We seek, among 10 crystals that contain indium, a crystal whose elastic constant C12 is 101 GPa to within 3 GPa. Each candidate is calculated in turn using PET-OMAD-S in UPET. From earlier calculations, the candidates have the following volume per atom:

```
candidate,structure,volume per atom (Å³)
ScAl2InN4,I-4,12.47
In3SbP2,I-4m2,28.22
CsInSe2,I4/mcm,32.19
ZrInCu2,Heusler,15.95
YSc4In2N7,R3m,11.98
GaInAsN,P3m1,18.65
InSbSe3,R3m,24.32
In4Sb3P,P-43m,32.06
Li6InAuS4,R-3,17.92
Ga3In2Sb5,R3m,30.93
```

Earlier results for crystals that contain indium show that those with a larger volume per atom mostly have a lower elastic constant C12. This guides the choice of the next candidate. The first run concerns Li6InAuS4 and gives 26 GPa. This is too low, so a crystal with a smaller volume per atom is tried next: YSc4In2N7, whose volume per atom is 11.98 Å³. It gives 108 GPa. Linear estimate from the last two points: a volume per atom of about 12.49 Å³. The closest remaining candidate is ScAl2InN4, at 12.47 Å³, which gives 143 GPa. The result for ScAl2InN4 moved away from the target, against the rule of thumb. The volume per atom is therefore not the only factor. The search continues. We are above the target. So we look for a larger volume per atom. ZrInCu2, at 15.95 Å³, gives 101 GPa. This is the required crystal. The search took four runs.